In this section I look among 11 crystals of space group R-3m for one whose minimum direct gap is 0.602 eV, to within 0.100 eV. Each candidate was calculated in turn with HSEsol, using VASP 6.6.1. The atomic positions and cell shapes are those obtained by an earlier relaxation with r2SCAN.

The table below gives the mean atomic mass of every candidate, which was known before the search began.

```
candidate,mean atomic mass (u)
TiSn3Se8,86
Pb2TeS,144
GaCuS2,49
Zn2AlIn3O8,45
Mg4Zn3O7,29
Mg6Sb3As,59
TiSn3S8,55
CuBiSe2,108
MgCdSe2,74
K3Cu3As2,57
Zn2AlGa3O8,35
```

My choice is guided by earlier results for crystals of space group R-3m, in which those with a higher mean atomic mass mostly show a smaller minimum direct gap. I began with GaCuS2, for which the minimum direct gap comes out as 2.420 eV. Since the value exceeds the target, the next candidate should have a higher mean atomic mass. I chose TiSn3Se8 (86 u) and obtained 0.558 eV. This is the crystal I was looking for, so the search ends here, after two runs.